## Finding the biaxial strain in the (0001) plane that gives AlBO3 (R-3c) the wanted in-plane stress

We seek the biaxial strain in the (0001) plane at which AlBO3 (R-3c) attains an in-plane stress of -7.4 GPa to within 2.0 GPa, determining it through PET-OMat-S calculations in UPET. Because runs can be performed only at -3, -1.5, +1.5 and +3 %, the discussion that follows is confined to these settings.

The search begins at +1.5 %, where the result is 8.7 GPa. The result so far was too high, and since more stretching needs more tensile stress, the next run used -3 %, which gave -18.9 GPa. A linear estimate based on the two latest runs gives roughly -1.1 %, and the calculation at the closest available setting, -1.5 %, returns -8.5 GPa. This lies within the tolerance, and the search ended there.

Each of the calculations discussed above is listed in the table that follows, in the order in which it was run.

```
strain (%)  in-plane stress (GPa)
1.5                           8.7
-3                          -18.9
-1.5                         -8.5
```